The target for CoNi2PdSi8 (Cm) is a density of 5.234 g/cm³, within 0.010 g/cm³. The setting to find is the biaxial strain in the (010) plane, and r2SCAN calculations in VASP 6.6.1 are used for it. Keep in mind that runs are restricted to -0.8, 0, +0.8 and +1.6 %.

A first run at 0 % comes out at 5.214 g/cm³.

So far the result is too low. We know that stretching a crystal usually lowers its density. That points to -0.8 %, which gives 5.264 g/cm³. No available setting hits 5.234 g/cm³. It lies between the results of the neighbouring settings -0.8 % and 0 %, and both miss the tolerance. Closest is 0 % at 5.214 g/cm³. By linear interpolation, the target would be reached at about -0.32 %.